Finding a target density among crystals of space group P4mm

Which of these 9 crystals of space group P4mm reaches a density of 12.18 g/cm³, to within 0.10 g/cm³? Candidates were calculated one by one, PBE in VASP.

Known beforehand for each candidate is its mean atomic mass:

```json
[
  {"candidate": "CaZrB2", "mean atomic mass (u)": 38},
  {"candidate": "CsPbCl3", "mean atomic mass (u)": 89},
  {"candidate": "BeAlS3", "mean atomic mass (u)": 26},
  {"candidate": "GeSnTe3", "mean atomic mass (u)": 115},
  {"candidate": "BaTe", "mean atomic mass (u)": 132},
  {"candidate": "AsTe2", "mean atomic mass (u)": 110},
  {"candidate": "SmGaC", "mean atomic mass (u)": 77},
  {"candidate": "ZnCd3O", "mean atomic mass (u)": 84},
  {"candidate": "ScPt3S", "mean atomic mass (u)": 132}
]
```

Among crystals of space group P4mm, a higher mean atomic mass has mostly gone with a higher density in earlier results, so the search uses that.

The first run, for BeAlS3, gives 1.85 g/cm³.

Too low. Moving to a higher mean atomic mass, I ran ScPt3S (mean atomic mass 132 u) and got 12.14 g/cm³.

This crystal meets the target within the tolerance. Total: two runs.